**Searching among crystals of space group Cmcm that contain oxygen for a target electronic permittivity**

The aim here is to identify, among 10 crystals of space group Cmcm that contain oxygen, a crystal whose electronic permittivity equals 2.987 within 0.070. Candidates are calculated one after another with PBEsol in VASP. The minimum direct gap of each candidate is known from earlier calculations and is listed below.

```
candidate,minimum direct gap (eV)
NaIO2F2,4.33
Li4GeO4,4.22
SrO2,2.89
Li2TeO4,2.03
CsLiO,1.61
Na2SO4,5.28
SrHfO3,3.99
MgSeO4,3.08
Ba2SrO3,2.63
KAgO2,1.44
```

Earlier results for crystals of space group Cmcm that contain oxygen show that those with a larger minimum direct gap mostly have a lower electronic permittivity, and this guides the choice of candidates. The first candidate is SrHfO3, for which the electronic permittivity comes out as 4.440. The result lies above the target. A candidate with a larger minimum direct gap is therefore selected, namely NaIO2F2, at 4.33 eV, and its calculation yields 2.803. The last two results, joined by a straight line, point to a minimum direct gap of about 4.29 eV. This is best matched among the remaining candidates by Li4GeO4 (4.22 eV), for which the value is 2.995. With this value, the crystal meets the target of 2.987 and the search is complete after three runs.